In this exercise, the band gap of 16 crystals of space group I-42d is calculated one candidate at a time, using LDA in Quantum ESPRESSO 7.5, until one comes within 0.200 eV of 3.195 eV. The geometries come from an earlier relaxation with PBEsol.

We already know the mean atomic mass of all the candidates. The values are listed below.

| candidate | mean atomic mass (u) |
|---|---|
| Si2GeN4 | 26.40 |
| Mg2GeO4 | 26.46 |
| ScInN2 | 46.95 |
| LiBO2 | 12.44 |
| LiAlTe2 | 72.28 |
| MgGeAs2 | 61.69 |
| GaCuSe2 | 72.80 |
| LiInTe2 | 94.24 |
| MgCdS2 | 50.21 |
| MgGeN2 | 31.24 |
| GeO2 | 34.88 |
| MgCdSe2 | 73.66 |
| InBN2 | 38.41 |
| MgZnO2 | 30.42 |
| ZnSnP2 | 61.51 |
| SiO2 | 20.03 |

To guide the choice, we rely on earlier results for crystals of space group I-42d: where the mean atomic mass is higher, the band gap is mostly smaller.

We start with LiInTe2. Its band gap is calculated to be 1.373 eV. The result is below the target, so we move to a crystal with a lower mean atomic mass. We choose LiAlTe2 (72.28 u), which gives 2.197 eV. A straight line through the last two results puts the target at a mean atomic mass of about 45.68 u. Of the remaining candidates, ScInN2 comes nearest (46.95 u), and it gives 1.889 eV. This result for ScInN2 goes against the rule of thumb, moving away from the target. The mean atomic mass is evidently not the only factor, so the search goes on. To bring the value up, we pick a crystal with a lower mean atomic mass: MgZnO2, at 30.42 u. This gives 1.982 eV. The value lies below the target, and the next choice is therefore LiBO2, with a lower mean atomic mass of 12.44 u. Its result is 7.027 eV. The last two results, joined by a straight line, point to a mean atomic mass near 26.10 u. We therefore try Si2GeN4 (26.40 u), the nearest remaining candidate, and obtain 3.149 eV. This crystal meets the requirement, so no further candidates need to be checked.